The aim of this series of runs is to find the pressure at which the density of Si7Ge3C4 (R3m) reaches 3.841 g/cm³, within 0.004 g/cm³. Each run is a rev-vdW-DF2 calculation in VASP. Runs can be carried out at 0, 0.5, 1 and 1.5 GPa and at no other settings.

A first calculation at 1 GPa returns 3.875 g/cm³.

The result up to here was too high. Given that pressure raises the density, the appropriate next setting was 0.5 GPa, and it gave 3.843 g/cm³.

With this the search was complete, since the result is within the tolerance.